The search determines the pressure at which the lattice parameter a of ScAlGaInO6 (Cm) reaches 12.78 Å to within 0.01 Å, using PBE calculations in Quantum ESPRESSO. Results are available solely for 0, 2.5, 5 and 7.5 GPa.

The search starts at 5 GPa, with 12.69 Å.

The result is too low, and because pressure usually shortens the lattice parameters, the correction points toward 2.5 GPa. The run there gives 12.78 Å. The result matches the target of 12.78 Å within the tolerance, so the search ends after two runs.